# Selecting a crystal from the crystals of space group P6/mmm that contain boron by its Grüneisen parameter

The aim was to identify, among 14 crystals of space group P6/mmm that contain boron, a crystal whose Grüneisen parameter is 1.64 to within 0.01, with each candidate calculated in turn by PBEsol in VASP 6.6.1.

The bulk modulus of each candidate is known from earlier calculations and is listed in the following table.

```
candidate  bulk modulus (GPa)
ZrB2                    250.7
MgTi3B8                 233.9
AlB2                    191.4
Mg3ScB8                 165.4
HfB2                    266.1
Y3ScB8                  177.6
ScHf3B8                 249.9
Mg3TiB8                 177.5
Sc3HfB8                 216.8
Y3ZrB8                  188.8
TiB2                    265.6
Hf3TiB8                 264.0
YCo3B2                  225.3
HfNb3B8                 293.1
```

Since earlier results for crystals of space group P6/mmm that contain boron show that a higher bulk modulus mostly goes with a larger Grüneisen parameter, the candidates are chosen with this in mind. A first calculation for HfB2 gives 1.37. With the result below the target, we turned to HfNb3B8, whose bulk modulus of 293.1 GPa is higher, and found 1.65. Since this lies within the tolerance, this crystal is the one that was looked for, and two runs were needed in all.